**Controlling the surface energy of Si2GeC (R3m) with the thickness of a film with (11-20) faces**

To find the thickness of a film with (11-20) faces at which Si2GeC (R3m) has a surface energy of 0.557 J/m² (within 0.010 J/m²), I ran PBEsol calculations in GPAW. Runs are restricted to the following settings: 5, 6.7, 8.4 and 10 Å.

A first calculation at 8.4 Å returns 0.627 J/m². That is too high, and one run does not show which way to go, so the second run is at 6.7 Å. It gives 0.743 J/m². The last step went the wrong way, so the next run is at 10 Å, on the other side. It gives 0.550 J/m². This is close enough to 0.557 J/m², and the search ends after three runs.

The table below lists every run from the steps above in chronological order.

```
thickness (Å)	surface energy (J/m²)
8.4	0.627
6.7	0.743
10	0.550
```